### A target longitudinal speed of sound among crystals that contain silicon

This search looks for a crystal with a longitudinal speed of sound of 5.1 km/s, within 0.1 km/s, among 10 crystals that contain silicon. The longitudinal speed of sound is calculated with MACE-MPA-0 in MACE, one candidate at a time. For all candidates, the mean atomic mass is known in advance. It is listed in the following table.

| candidate | mean atomic mass (u) |
|---|---|
| Ta2WMoSi8 (C222) | 72.20 |
| LuScSiGeO7 (P1) | 39.33 |
| Si4Ge4SnPb3 (Cm) | 95.26 |
| TiSi2GeO8 (Imm2) | 25.39 |
| NiRu2SiGe2 (P3m1) | 72.36 |
| Ti4Pt4SiGe3 (P-43m) | 101.48 |
| MgSiN2 (P3m1) | 20.10 |
| Ta3Nb3Si4 (Amm2) | 93.39 |
| V3MoSi2 (Fmm2) | 50.82 |
| WMoSi2Ge2 (P4/mmm) | 80.20 |

In earlier results for crystals that contain silicon, the mean atomic mass and the longitudinal speed of sound mostly move in opposite directions. Candidates with a higher mean atomic mass are therefore expected to have a lower longitudinal speed of sound. This guides the choice.

The first calculation is for V3MoSi2. The longitudinal speed of sound is 6.9 km/s. This result is too high. The next candidate therefore has a higher mean atomic mass. It is WMoSi2Ge2, with a mean atomic mass of 80.20 u. Its result is 6.7 km/s. The value exceeds the target. A crystal with a higher mean atomic mass is chosen next: Ti4Pt4SiGe3, at 101.48 u. It gives 5.1 km/s. The target of 5.1 km/s is met by this crystal. The search stops after three runs.